To find the biaxial strain in the (100) plane giving SiGeO4 (P2_12_12) a static permittivity of 12.74 (tolerance 0.09), a series of PBEsol calculations was run in VASP. Permitted settings for the runs: -1.2, 0, +1.2 and +2.4 %.

At 0 %, the calculated value is 12.53. Too low. With a single point the direction is undetermined, so +1.2 % is tried next and gives 12.98. The search ends without a match. Between the adjacent settings 0 % and +1.2 % the result crosses the target of 12.74, yet both results lie outside the tolerance. Best result: 12.53, at 0 %. Estimated setting for 12.74 by linear interpolation: about +0.6 %.